We want to find the biaxial strain in the (001) plane at which Zn2CdO3 (Cmc2_1) has a minimum direct gap of 0.244 eV, give or take 0.004 eV. The runs use PBE in GPAW. Calculations are possible at -2, -1, 0, +1 and +2 %, and at no other settings.

To begin, we calculate at 0 %. The result is 0.226 eV. Too low so far. A second run at +1 % will show which direction to take, and it gives 0.244 eV. This is within the tolerance of the target, so the search stops here.